Aim: the share of As replaced by P that brings the Young's modulus of Al3Ga2InAs6 (Cm) to 105.39 GPa, within 0.90 GPa. Method: PET-OMat-S in UPET. My calculations are restricted to the settings 16.7, 66.7, 83.3 and 100 %, so I cannot evaluate any value in between.

At 100 %, the first calculation yields 109.96 GPa. 66.7 % is my second choice: the first run sat at one end of the available settings and returned a value that was too high, so the remaining options all lie on one side. The run with 66.7 % gives 102.56 GPa. Drawing a straight line through the last two runs puts the target at roughly 79 %. I take 83.3 %, the nearest available, and get 105.40 GPa. With 105.40 GPa at 83.3 %, the target of 105.39 GPa is met. I needed three runs.